## Notes on biaxial strain in the (0001) plane and the target density of HfWTe2S2 (P-6m2)

Goal for HfWTe2S2 (P-6m2): find the biaxial strain in the (0001) plane that gives a density of 8.43 g/cm³, to within 0.02 g/cm³. Runs are done in VASP 6.6.1 at the rev-vdW-DF2 level. Runs can be done only at -3, -2, -1 and 0 %.

At 0 % the result is 8.06 g/cm³. Stretching a crystal usually lowers its density. With the value too low, that points to -2 % as the next setting. Result: 8.29 g/cm³. A straight line through the last two runs reaches the target at about -3.2 %. The nearest available setting is -3 %, which gives 8.43 g/cm³. Target reached, and the search ends after three runs.